The volume per atom of ScAgSe2 (I4_1/amd) should come to 22.81 Å³, within 0.01 Å³. The question is which strain along [110] under uniaxial stress achieves this. Runs with MACE-MPA-0 in MACE 0.3.16 are used to find out. The search is limited to -2, -1, 0, +1 and +2 %. Runs cannot be made at any other setting.

The opening run uses 0 %. It yields 22.78 Å³. So far the result is too low. Since stretching a crystal usually gives it more volume, the search moves to +1 %. That run gives 22.81 Å³. This lies within the tolerance. The search took two runs.